Which of 11 crystals of space group I-4 has a minimum direct gap of 2.452 eV, within 0.090 eV? We calculate the minimum direct gap for one candidate at a time with r2SCAN in the unnamed plane-wave code.

The following table gives the known formation energy of the candidates. All values are from earlier calculations.

| candidate | formation energy (eV/atom) |
|---|---|
| CuAg2PS4 | -0.3149 |
| LiAgB2Te4 | -0.0709 |
| Zn2GeSnAs4 | -0.2425 |
| LiAgB2S4 | -0.6404 |
| GaCu2BSe4 | -0.3705 |
| AlGaS5 | -0.5932 |
| LiPbBO4 | -1.8045 |
| LiAgB2Se4 | -0.3970 |
| SiSnPb2P4 | 0.0168 |
| Al2CuAgTe4 | -0.4261 |
| BAsO4 | -1.8269 |

The choice follows a trend seen in earlier results for crystals of space group I-4. When the formation energy is higher, the minimum direct gap is mostly smaller.

The search begins with BAsO4, which gives 6.004 eV.

This is too high. So a crystal with a higher formation energy is next: CuAg2PS4, with -0.3149 eV/atom. It gives 1.610 eV.

A straight line through the last two results points to a formation energy of about -0.6046 eV/atom. So AlGaS5, with -0.5932 eV/atom, is next. This gives 2.448 eV.

This crystal meets the target of 2.452 eV. The search ends here.